**Target mean nearest-neighbour distance of AlSb (zinc blende): determination of the share of Sb replaced by As**

Calculations with PBE in VASP 6.6.1 determine the share of Sb replaced by As at which the mean nearest-neighbour distance of AlSb (zinc blende) comes to 2.500 Å, within 0.008 Å. Settings other than 0, 25, 50, 75 and 100 % are not available.

At 75 %, the first result is 2.523 Å.
Too high. One run gives no direction, so a second is made at 100 %: 2.482 Å.
The search ends without a match. Settings 75 % and 100 % are neighbours whose results bracket 2.500 Å, yet both fall outside the tolerance. Closest is 100 %, at 2.482 Å, and a straight line between the two results meets the target near 89 %.